We look for the strain along [0001] under uniaxial stress at which ZnSiN2 (P3m1) has a transverse strain of 0.217 %, within 0.020 %. All runs use PBEsol in Quantum ESPRESSO 7.5. Calculations can be run at -1, -0.5, +0.5 and +1 % and at no other settings.

The first result, at −0.5 %, is 0.106 %. It is known that a crystal that is stretched in one direction usually shrinks across it. With the value too low, the next setting is −1 %, and it gives 0.216 %. This is within tolerance of the target, so the search ends.